Elastic constant C44 of Al (fcc) as a function of pressure

For Al (fcc), we look for the pressure that brings the elastic constant C44 to 60 GPa, to within 2 GPa, using PET-OMAD-S calculations in UPET. For this, the options are 0, 2.5, 5 and 10 GPa, with nothing outside that list.

At 0 GPa, the first result is 43 GPa. Run one used an extreme setting, and its value was too low. That leaves settings on one side only, and 2.5 GPa comes next, giving 46 GPa.

Still not far enough, although the direction was right. At 10 GPa, the result is 65 GPa. One result is on each side of the target, at 2.5 GPa and 10 GPa. The run at 5 GPa in between comes out at 53 GPa. No setting hits the target. 5 GPa and 10 GPa are neighbouring settings whose results bracket 60 GPa, but neither is within tolerance. The closer one is 10 GPa, at 65 GPa, and a straight line between the two results crosses 60 GPa at about 7.9 GPa.